This memo records a search for the thickness of a film with (10-11) faces at which MgB2 (P6/mmm) reaches a mean nearest-neighbour distance of 1.91 Å, give or take 0.01 Å. All runs use r2SCAN in the unnamed code. Runs are available only at 6.3, 8.5, 10.6 and 12.7 Å.

The first run, at 12.7 Å, gives 1.95 Å.

The first run was at the end of the setting range, and its value was too high. With only one direction left, I moved to 10.6 Å, which gave 1.94 Å.

Closer, but still short of the target. Going further, to 8.5 Å, gives 1.93 Å.

Since the change went the right way but fell short, the next setting is 6.3 Å, further along. Result: 1.91 Å.

This is close enough to the target of 1.91 Å, and the search ends after four runs.